### Search among crystals that contain germanium for a target elastic constant C33

The aim is to find, among 9 crystals that contain germanium, one with an elastic constant C33 of 83 GPa, within 8 GPa. Candidates are calculated one by one with PET-MAD-S 1.6 in UPET. The mean nearest-neighbour distance of each candidate is known from previous calculations:

| candidate | structure | mean nearest-neighbour distance (Å) |
|---|---|---|
| GeSn2N4 | I-42d | 1.9088 |
| Ga2GeTe | I-42d | 2.5094 |
| Lu6ZnGeC2 | P4/mmm | 2.5140 |
| BeGeAs2 | R3m | 2.3123 |
| Ga5GePb2 | P3m1 | 2.6287 |
| TaVGe | P3m1 | 2.5737 |
| La2Au2GePb | P3m1 | 2.8986 |
| Ta2GeSnC2 | P3m1 | 2.1820 |
| Si3Ge3N8 | R3 | 1.7604 |

Earlier results for crystals that contain germanium show that those with a larger mean nearest-neighbour distance mostly have a lower elastic constant C33. This guides the choice.

First calculated: Lu6ZnGeC2, at 217 GPa.

The value is above the target, so La2Au2GePb comes next. Its mean nearest-neighbour distance, 2.8986 Å, is larger, and its result is 65 GPa.

Too low. The next choice is Ga5GePb2, whose mean nearest-neighbour distance is smaller at 2.6287 Å. It yields 90 GPa.

The target value 83 GPa is met by this crystal, and the search stops.